Locating the biaxial strain in its plane that yields a desired band gap for NaBiCl4 (single layer)

We determine the biaxial strain in its plane at which NaBiCl4 (single layer) attains a band gap of 2.61 eV to within 0.01 eV, using PBEsol in VASP. Only the settings 0, +1, +2 and +4 % are admissible for the calculations.

Starting from +1 %, the calculation gives 2.74 eV.

This is too high, and one run does not show which direction lowers it. A second run at 0 % gives 2.79 eV.

A straight line through the last two runs reaches the target at about +3.6 %. The nearest available setting, +4 %, gives 2.61 eV.

This value falls inside the tolerance, which concludes the search.